The question addressed here is at which pressure the minimum direct gap of RuAs2 (Pnnm) comes to 0.845 eV, allowing a deviation of 0.005 eV. Calculations with PBEsol, run in GPAW, are used to answer it. The settings available for runs are 0, 4, 8 and 16 GPa, and each run uses exactly one of them.

A first calculation at 0 GPa returns 0.791 eV. The search began at one end of the settings, where the result turned out too low. Only one direction was left open after that, and the following run, at 4 GPa, gave 0.819 eV.

A linear estimate from the last two runs places the target near 7.7 GPa, so the next run is made at the nearest available setting, 8 GPa. It yields 0.844 eV. That result lies close enough to the target of 0.845 eV, and no further runs were needed.